**Reaching a wanted electron affinity in BN (wurtzite) by adjusting the thickness of a film with (10-10) faces**

Using PBE in GPAW, we search for the thickness of a film with (10-10) faces at which the electron affinity of BN (wurtzite) equals 2.587 eV to within 0.004 eV. The calculations, however, can be carried out only at 4.4, 6.6, 8.9 and 11.1 Å, so any answer has to come from among these settings.

We begin at 4.4 Å, where the calculation yields 1.227 eV. A value that is too low at an end of the range tells us which way to go, since settings exist on one side only. The next step is 6.6 Å, and this run gives 1.308 eV. That step moved the right way yet fell short, so the next run is at 8.9 Å, further along, and it yields 2.588 eV. That falls within the tolerance, so no further runs are needed, and the search is complete after three runs.